### Searching crystals of space group P6/mmm for a specified density

This search looks for a crystal with a density of 12.0 g/cm³, within 0.6 g/cm³, among 11 crystals of space group P6/mmm. Each candidate is calculated separately with LDA as implemented in the unnamed plane-wave code.

The candidates and their known mean atomic mass are listed below.

| candidate | mean atomic mass (u) |
|---|---|
| TlPt | 200 |
| Au | 197 |
| Ti | 48 |
| Ta | 181 |
| TiB2 | 23 |
| B | 11 |
| Ga | 70 |
| AgB2 | 43 |
| CrB2 | 25 |
| TiMoB4 | 31 |
| Ir | 192 |

Within crystals of space group P6/mmm, earlier results associate a higher mean atomic mass mostly with a higher density, which guides the choice. The search begins with Ta, which gives 17.1 g/cm³. Since the value exceeds the target, the search moves to a lower mean atomic mass and takes Ti (48 u). Its result is 5.0 g/cm³. Since the value falls short of the target, the search moves to a higher mean atomic mass and takes Ga (70 u). Its result is 6.6 g/cm³. With a target of 12.0 g/cm³, the search yields no match after three runs. The results and the guiding rule indicate a mean atomic mass between 70 u and 181 u for the wanted crystal, but the untried candidates all lie outside this interval. The result nearest to it was that of Ta, 17.1 g/cm³.